Among 9 films that contain calcium, we searched for one with an ionisation energy of 3.991 eV, within 0.100 eV, calculating the ionisation energy with PBE in VASP 6.6.1 for one candidate at a time.

For each candidate, the band gap had been obtained in earlier calculations. These values are shown below.

| candidate | crystal structure | film | band gap (eV) |
|---|---|---|---|
| SrCaCu2Sb2(11-20) | P-3m1 | 9.0 Å | 0.39 |
| CaHfPN(11-20) | R3m | 7.0 Å | 0.92 |
| SrCaGe(001) | Pnma | 18.4 Å | 0.15 |
| Ca2HF3(010) | – | 8 Å, H at the surface | 3.22 |
| CaSO4(110) | F-43m | 9.1 Å | 3.99 |
| SrCa2Br2F4(110) | – | 10 Å, Br at the surface | 4.29 |
| CaMg2Sb2(0001) | P-3m1 | 7.6 Å | 1.47 |
| CaGa2As2(11-20) | R-3m | 4.0 Å | 1.03 |
| CaSeO3(110) | Pnma | 10.3 Å | 4.11 |

Candidates were chosen according to earlier findings for films that contain calcium, in which a larger band gap mostly accompanied a higher ionisation energy.

First, 3.362 eV was obtained for SrCaCu2Sb2(11-20).

Since the value fell short of the target, the next candidate was chosen with a larger band gap. The calculation for CaGa2As2(11-20) (1.03 eV) yielded 4.074 eV.

This value fell within the tolerance, so the crystal was accepted and the search was concluded.